Target: a maximum atomic spin moment of 2.431 μB for Fe2Si (I4/mmm), within 0.007 μB. Setting varied: thickness of a film with (001) faces. Method: r2SCAN in the unnamed code. The structures used here were first relaxed with PBEsol. The tabulated values were then calculated on those fixed structures. For this question, the choice is limited to 4.4, 8.8, 13.2 and 17.6 Å, since those are the only settings at which runs are possible.

At 8.8 Å, the result is 2.558 μB.

The value is above the target. With only one point we cannot tell the direction, so we try 4.4 Å, which gives 2.431 μB. That result is close enough to the target, and the search ends.